## The biaxial strain in the (0001) plane required for a prescribed density in Si3Ge3N8 (R3)

For Si3Ge3N8 (R3), I determine with PBE calculations in VASP 6.6.1 the biaxial strain in the (0001) plane at which the density comes to 4.511 g/cm³ within 0.008 g/cm³. The settings available to me were 0, +0.75, +1.5 and +2.25 %, and I have no results in between.

A first calculation at 0 % results in 4.613 g/cm³. At this point my result was too high. It is known that stretching a crystal usually lowers its density, so the next setting I chose was +1.5 %, and it yielded 4.507 g/cm³. The result agrees with 4.511 g/cm³ within the tolerance, which concluded the search. In total I made two runs. By interpolation between the runs, a value of exactly 4.511 g/cm³ corresponds to roughly +1.443 %.